The task is to find, among 11 crystals that contain germanium, a crystal whose shear modulus is 87.10 GPa, with a tolerance of 2.00 GPa. Each candidate is calculated in turn using HSE06 in the unnamed plane-wave code.

Each candidate's volume per atom, known from earlier work of this kind, is given in the table that follows.

```
candidate       structure  volume per atom (Å³)
Ti4Ni3PtGe4         P-43m                 15.39
ZnGeP2              P-4m2                 20.07
ZrMnIrGe            F-43m                 14.79
TaGe            rock salt                 17.75
RuMoGe              P-6m2                 14.26
FeCoRuGe            F-43m                 12.62
BaAuSi2Ge            I4mm                 21.28
ZrNiGe       half-Heusler                 16.62
TiMnIrGe            F-43m                 13.22
Ca6SiGeO2          P4/mmm                 20.89
TiGeN2O                Cc                 15.34
```

Among crystals that contain germanium, a larger volume per atom has mostly gone together with a lower shear modulus in earlier results, and this is used to choose among the candidates. Starting with RuMoGe, we obtain a shear modulus of 102.31 GPa. The result is above the target. We therefore move to a larger volume per atom and take Ti4Ni3PtGe4 (15.39 Å³), which gives 86.51 GPa. This crystal meets the requirement, and the search is complete.